In this section, the pressure was sought at which the band gap of AlBN2 (P-6m2) reached 2.20 eV to within 0.02 eV. The runs were made with PBE+D3(BJ) in VASP. Calculations could be performed at 0, 1, 2 and 4 GPa, and at these settings alone.

A first run was made at 0 GPa. It gave 2.30 eV. The first run used the extreme setting at one end of the available range, and its value was already too high. Only settings on one side of it could therefore bring the value down, and the next run used 1 GPa, which gave 2.19 eV.

It fell within the tolerance, so the search stopped at this point. Exactly 2.20 eV would have required a setting of about 0.91 GPa, as interpolated between the runs.